ZnO (wurtzite): the biaxial strain in the (0001) plane that gives a chosen density

Search over biaxial strain in the (0001) plane for ZnO (wurtzite). Target density: 5.611 g/cm³ within 0.008 g/cm³. Each run is a PBEsol calculation in Quantum ESPRESSO 7.5. Calculations can be done for 0, +1.2, +2.4 and +3.6 % and for no other settings.

Starting point: 0 %. Result: 5.730 g/cm³. The value so far is too high. It is known that stretching a crystal usually lowers its density. So the next setting is +2.4 %. It gives 5.611 g/cm³. The target was 5.611 g/cm³. This result is within the tolerance. No further runs are needed.